# Picking a crystal with a given elastic constant C33 from crystals that contain chromium

Which of these 14 crystals that contain chromium reaches an elastic constant C33 of 441.87 GPa (within 10.00 GPa)? We check one candidate after another with PET-OMat-S calculations in UPET 0.3.1.

Here is the formation energy of each candidate, taken from earlier calculations.

```
candidate,formation energy (eV/atom)
TiTaCrN3 (P-3m1),-1.060
TiCr2Ga5 (I4/mmm),-0.103
Ti2TaCrC2 (P6_3/mmc),-0.477
ZrCrN2 (P4/mmm),-1.063
Cr2BiSb (P-6m2),0.266
ZrTiCrC (P-6m2),-0.169
Hf2Nb2CrN5 (I4/mmm),-1.171
TaNbCrMoC2 (P3m1),-0.300
CrCdTeSe (R3m),-0.225
HfCrN2 (P3m1),-0.922
ZrTi6CrC4 (P-6m2),-0.562
Cr2Ga (I4/mmm),-0.029
Cr4AlGeC2 (P-6m2),-0.164
CrFe2Ni (P4mm),0.064
```

The choice is guided by a trend seen in earlier results for crystals that contain chromium: the ones with a higher formation energy mostly have a lower elastic constant C33. First up is ZrTiCrC, with an elastic constant C33 of 204.44 GPa. Too low, so the next candidate should have a lower formation energy. We take HfCrN2 (−0.922 eV/atom) and get 145.58 GPa. HfCrN2 does not follow the rule of thumb: its result moved away from the target. So the formation energy is not everything, and we continue. Since that falls short, we go for a lower formation energy. Hf2Nb2CrN5, with a formation energy of −1.171 eV/atom, gives 441.68 GPa. This crystal meets the target of 441.87 GPa within the tolerance, and the search ends.